The question was which of 10 films with (100) faces had a surface energy of 3.103 J/m², within 0.090 J/m². The surface energy was calculated for one candidate at a time with PET-MAD-S 1.6 in UPET 0.3.1. Values of the mean nearest-neighbour distance for all candidates came from earlier calculations and are shown below.

```
candidate,crystal structure,film,mean nearest-neighbour distance (Å)
AlGa4N5(100),I-4,3.5 Å,1.89
Al4CuIr(100),I422,12.1 Å,2.50
Ga3Sb2As(100),Imm2,6.4 Å,2.51
Zr2Hf3N5(100),C2/m,14.0 Å,2.18
Li7Sn2(100),Cmmm,9.7 Å,2.70
LaRu2Si2(100),I4/mmm,8.4 Å,2.50
In3Sb2As(100),I-4m2,6.8 Å,2.73
AlIn6(100),C2/m,11.7 Å,3.06
MgCuSe2(100),Pmn2_1,6.0 Å,2.39
NbAs(100),I4_1md,3.5 Å,2.50
```

Among films with (100) faces, earlier results had shown that a larger mean nearest-neighbour distance was mostly accompanied by a lower surface energy. I used this to choose the next candidate.

The calculation for LaRu2Si2(100), the first candidate, gave 2.045 J/m². This was too low, so a crystal with a smaller mean nearest-neighbour distance was tried next: Zr2Hf3N5(100), with a mean nearest-neighbour distance of 2.18 Å. It gave 2.605 J/m². A straight line through the last two results gave about 1.90 Å for the mean nearest-neighbour distance at the target. The candidate left closest to this was AlGa4N5(100), at 1.89 Å, and it gave 3.113 J/m². The search therefore ended with this crystal, which came within the tolerance of the target.